Searching crystals of space group Cm for a target density

Target: a density of 7.4 g/cm³, within 0.3 g/cm³. Candidates: 14 crystals of space group Cm. I calculate them one by one with PET-OMat-S, in UPET 0.3.1.

Known mean atomic mass for all candidates:

\begin{tabular}{lr}
\hline
candidate & mean atomic mass (u) \\
\hline
BiSb3Te5Se & 129.12 \\
AlGaAsP & 50.65 \\
TiMoSnTe6 & 114.24 \\
Al5GaSb2As4 & 62.32 \\
Al5In3Bi2Sb4P2 & 90.39 \\
ScAl3Ga2N6 & 29.12 \\
In4SbPN2 & 80.00 \\
CrFeOs2Sb6As2 & 114.06 \\
Si4Ge2Sn3C5 & 48.13 \\
Al3GaB2As6 & 51.82 \\
WMo2C3 & 68.63 \\
Nb3Te5Se & 110.63 \\
Ta5Nb5Ge6 & 112.82 \\
Hg6Te5S & 156.13 \\
\hline
\end{tabular}

I rely on a trend seen in earlier results for crystals of space group Cm: a higher mean atomic mass usually means a higher density. First candidate: Al5In3Bi2Sb4P2. Result: 4.9 g/cm³. Below target. The next choice is BiSb3Te5Se, with a higher mean atomic mass of 129.12 u, giving 6.1 g/cm³. That is below the target. Next is Hg6Te5S, with a higher mean atomic mass of 156.13 u. Result: 7.4 g/cm³. This crystal fits, which ends the search.